Matching a set density of states near the Fermi level for NbMo2CN2 (P3m1) by varying the thickness of a film with (11-20) faces

Runs with PBE in VASP 6.6.1 are used to determine the thickness of a film with (11-20) faces at which NbMo2CN2 (P3m1) has a density of states near the Fermi level of 0.469 states/eV per atom, within 0.010 states/eV per atom. Runs can be carried out at 4.4, 5.8, 7.3 and 8.8 Å, and nowhere in between.

The search begins at 5.8 Å, which gives 0.618 states/eV per atom. This is too high, and a single run does not show which way to move, so a second run is made at 7.3 Å. It gives 0.474 states/eV per atom. The result is within the tolerance, and no further runs are needed.